GaInN2 (Cm): finding the strain along [001] under uniaxial stress that gives the wanted volume per atom

This page records a search for the strain along [001] under uniaxial stress that brings the volume per atom of GaInN2 (Cm) to 13.20 Å³ (tolerance 0.01 Å³), using PET-MAD-S 1.6 in UPET. I have -4.5, -3, -1.5 and 0 % to choose from when setting up runs, and nothing in between.

I started at -4.5 %, which gives 13.12 Å³.

The result so far is too low. Since stretching a crystal usually gives it more volume, I moved to -3 %, which gives 13.20 Å³.

That is within the tolerance, so the search ends here.